Among 8 crystals of the 2H-MoS2 type, a crystal with a lattice parameter a of 4.20 Å, to within 0.04 Å, was sought. Candidates were calculated one after another with PBE+D3(BJ), using the unnamed code. The table below gives the known mean atomic mass of each candidate.

```
candidate  mean atomic mass (u)
WSe2                     113.93
MoSe2                     84.63
MoTe2                    117.05
SiS2                      30.74
HgI2                     151.46
GeS2                      45.58
MoS2                      53.36
PbI2                     153.67
```

Earlier work on crystals of the 2H-MoS2 type had shown a general tendency for a higher mean atomic mass to accompany a larger lattice parameter a, and the search followed this tendency. The first candidate was GeS2, whose lattice parameter a came out as 3.43 Å. As the value fell short of the target, the next candidate was WSe2, whose mean atomic mass was higher at 113.93 u. The result was 3.28 Å. The result for WSe2 moved away from the target, contrary to the rule of thumb, which showed that the mean atomic mass was not the only factor. To raise the result, a candidate with a higher mean atomic mass was selected, namely PbI2 (153.67 u). It gave 4.40 Å. A linear estimate based on the last two results gave a mean atomic mass of about 146.57 u. The candidate HgI2, with 151.46 u, was closest and resulted in 4.17 Å. This crystal satisfied the requirement of 4.20 Å, and the search closed after four runs.